**Finding the pressure that gives Li2S (antifluorite) the wanted shear modulus**

At which pressure does the shear modulus of Li2S (antifluorite) reach 45.3 GPa, within 0.6 GPa? I ran PBEsol calculations in Quantum ESPRESSO to find out. Calculations were possible at 0, 5, 10, 15 and 20 GPa, and at no other settings.

At 0 GPa the result is 33.6 GPa. First run: an extreme setting, and the value is too low. There is nothing further out in that direction, so the search moves the other way. 5 GPa gives 38.5 GPa. A straight line through the last two runs reaches the target at about 11.9 GPa. The nearest available setting is 10 GPa, which gives 41.6 GPa. The last two runs, joined by a straight line, hit the target at roughly 16.0 GPa. 15 GPa is the nearest setting I can use, and it gives 43.8 GPa. Drawing a straight line through the last two results puts the target near 18.4 GPa. I ran the nearest setting, 20 GPa, and got 45.3 GPa. That is within the tolerance, so the search stops here.